# Matching a target band gap within a set of crystals that contain zinc

We want to find which of 11 crystals that contain zinc has a band gap of 1.334 eV, within 0.080 eV. We calculate the band gap for one candidate at a time with PBEsol in VASP.

Each candidate comes with a known mean atomic mass, listed in the table below.

| candidate | mean atomic mass (u) |
|---|---|
| Zn2CdAs2 (P-42m) | 78.60 |
| HfZnCu2S4 (I-42m) | 62.40 |
| Zn2Sn3O8 (C2/m) | 47.30 |
| MgZn5Se3S3 (P3m1) | 57.02 |
| ZnAl2GeN4 (Pm) | 31.00 |
| ZnPtO2 (R-3m) | 73.11 |
| Mg5ZnO6 (P31m) | 23.57 |
| Zn3HgTe2Se2 (Pm) | 101.23 |
| Mg5ZnHg2Se4S4 (Imm2) | 64.51 |
| ZnGa4CdO8 (F-43m) | 41.76 |
| ZnCdAs4 (F222) | 79.58 |

The choice follows a trend from earlier results. In crystals that contain zinc, the band gap is mostly smaller when the mean atomic mass is higher.

The first candidate is Zn3HgTe2Se2, and its band gap is 0.166 eV. This is below the target, so we pick a crystal with a lower mean atomic mass next: Zn2CdAs2, with a mean atomic mass of 78.60 u. It gives 0.000 eV. Against the rule of thumb, Zn2CdAs2 takes us further from the target. The mean atomic mass alone does not decide the outcome, and we go on. Because the result is too low, we move to a lower mean atomic mass and choose Zn2Sn3O8 (47.30 u). Its result is 1.378 eV. This matches 1.334 eV within the tolerance, so the search ends here after three runs.